The search described below seeks the biaxial strain in the (001) plane at which LuTaO4 (P2/c) has a density of 9.503 g/cm³, within 0.040 g/cm³, with every run done with PET-OMAD-S in UPET. Runs are available at -3, -1.5, 0, +1.5 and +3 % and at no other settings, which means the setting in question can only be one of these.

The first run, at 0 %, gives 9.324 g/cm³. It is known that stretching a crystal usually lowers its density. With the current value too low, this pointed the search toward -1.5 %, and the run there gave 9.507 g/cm³. Since the value is within the tolerance, the search ends at this run, having used two runs in total.